Suppose we want the mean nearest-neighbour distance of Li3Sb (Fm-3m) to be 2.82 Å, within 0.02 Å. At which share of Li replaced by Na does this happen? We find out through calculations with PBEsol, run in VASP 6.6.1. Only 0, 33.3, 66.7, 83.3 and 100 % are available as settings for the runs, and any answer must be chosen from among them.

The first run is made at 100 % and gives a value of 3.23 Å. Since the first run sat at the edge of the available settings and its value was too high, all remaining candidates lie on one side. Of these, 83.3 % comes next, and it gives 3.18 Å. The value moved toward the target without reaching it, so we take a further step to 33.3 %. The result is 2.93 Å. From a linear estimate based on the latest two runs, the target should be reached at about 11 %. We choose 0 % as the nearest setting and obtain 2.81 Å. This is close enough to 2.82 Å to count as a match, so no further runs are needed. In total we made four runs.